Sought: the strain along [100] under uniaxial stress that brings the volume per atom of TiTa2NbC4 (C2/m) to 11.009 Å³, within 0.009 Å³. Each run uses r2SCAN in VASP. Only the settings -1, 0, +1 and +2 % are available for calculation, and no values in between can be run.

First, +2 %: the run gives 11.073 Å³.

It is known that stretching a crystal usually gives it more volume. Because the current value is too high, the next run used 0 % and obtained 10.953 Å³.

Drawing a straight line through the last two results puts the target near +0.9 %. The run at +1 %, the nearest setting, gives 11.012 Å³.

Since the result is within the tolerance, the search ends.